Task: find the biaxial strain in the (001) plane at which the minimum direct gap of SiO2 (C2/c) reached 5.927 eV, within 0.010 eV. Calculations were run with PBEsol in the unnamed plane-wave code. Settings available for the runs: -4.5, -3, -1.5 and 0 %. Nothing in between could be run.

A first calculation at 0 % gave 5.774 eV. The result of the first run, made at an end of the range of settings, was too low. That left only the settings on one side. -3 % was tried next and gave 6.037 eV. From a straight line through the last two points, the target lay at about -1.7 %. At -1.5 %, the nearest available setting, the result was 5.928 eV. The search ended here, since the result was inside the tolerance. Total: three runs.